The target is a minimum direct gap of 3.12 eV, with a tolerance of 0.10 eV. There are 12 crystals of four elements to choose from. Each minimum direct gap comes from an r2SCAN calculation in VASP. The input structures had been relaxed with PBE. For every candidate, the mean atomic mass is already available. The list follows.

| candidate | structure | mean atomic mass (u) |
|---|---|---|
| YSc2AlO6 | R3 | 30 |
| Cs2Pb2I3Cl3 | Pmmm | 117 |
| Ba2ScTaO6 | P4/mmm | 60 |
| Cs2LaLuS4 | C2/m | 88 |
| HfTiPb2O6 | R3m | 74 |
| MgHfAl2O6 | R32 | 35 |
| Cs3BiSbI9 | P3m1 | 134 |
| LuInSi2O7 | C2 | 42 |
| CsSnI2Cl | P4/mmm | 108 |
| Li3TaTe4O12 | P1 | 45 |
| Cs6IBrO2 | P4/mmm | 104 |
| CsPbBr2Cl | P4/mmm | 107 |

Candidates are chosen with one trend in mind. In earlier results for crystals of four elements, those with a higher mean atomic mass mostly show a smaller minimum direct gap. Candidate one is CsPbBr2Cl. Its calculated minimum direct gap is 2.07 eV. The result is below the target. The next candidate should have a lower mean atomic mass. That is HfTiPb2O6, at 74 u, which gives 3.14 eV. This crystal meets the target. No further candidates were checked.